# Finding a crystal with the required band gap among crystals of three elements

The band gap is to be 3.39 eV, within 0.20 eV, for one of 12 crystals of three elements. Candidates are calculated singly with LDA, using the unnamed code.

The candidates are listed below with their mean atomic mass, which is known beforehand.

```
candidate         structure  mean atomic mass (u)
ZrSeS                  P3m1                    67
ZrTeSe               P4/nmm                    99
CaTiO3                 Imma                    27
ScOF                 P4/nmm                    27
SrSnO3               I4/mcm                    51
SrCu2Sb2             P4/nmm                    92
YPd2P2               I4/mmm                    73
CsCaF3     cubic perovskite                    46
SrSO4                 F-43m                    31
BaSeO                  I4mm                    77
Na2MoO4              spinel                    29
K2WO4                  C2/m                    47
```

In earlier results for crystals of three elements, the mean atomic mass and band gap mostly move in opposite directions, a higher mean atomic mass going with a smaller band gap. This shapes the choice.

First, CsCaF3: 7.31 eV. Too high, so SrCu2Sb2 is tried next, with its higher mean atomic mass of 92 u. Result: 0.00 eV. From the last two results, a straight line places the target at about 71 u in mean atomic mass. We take YPd2P2 (73 u) and obtain 0.00 eV. Too low. We therefore take K2WO4, whose mean atomic mass is lower (47 u), and obtain 4.60 eV. A straight line through the last two results puts the target at a mean atomic mass of about 54 u. Of those left, SrSnO3 is nearest (51 u) and gives 2.17 eV. After five runs, the search ends without a match. The results and the guiding rule place the wanted mean atomic mass between 47 u and 51 u, but no remaining candidate lies within these bounds. Closest was K2WO4, with 4.60 eV.